## Finding the pressure at which SiC (zinc blende) has the change in volume per atom we want

Here is the question. At which pressure does the change in volume per atom of SiC (zinc blende) reach -3.619 %, within 0.200 %? We answer it with PBE calculations in VASP. There are runs at 2.5, 5, 7.5 and 10 GPa. Those are the only settings we can use.

We start at 2.5 GPa. The result is -1.145 %. With the extreme setting yielding an excessive value in the first run, the remaining candidates all lie on a single side. The subsequent calculation at 5 GPa returns -2.228 %. From a straight line through the last two runs, the target sits at roughly 8.2 GPa. Running at 7.5 GPa, the closest option, gives -3.256 %. Right direction, too small a step. We push on to 10 GPa. The result is -4.236 %. The search ends without a match. The results for 7.5 GPa and 10 GPa lie on either side of -3.619 %. These settings are neighbours, and neither is within the tolerance. 7.5 GPa is closest, with -3.256 %. Between them, a straight line crosses the target at about 8.4 GPa.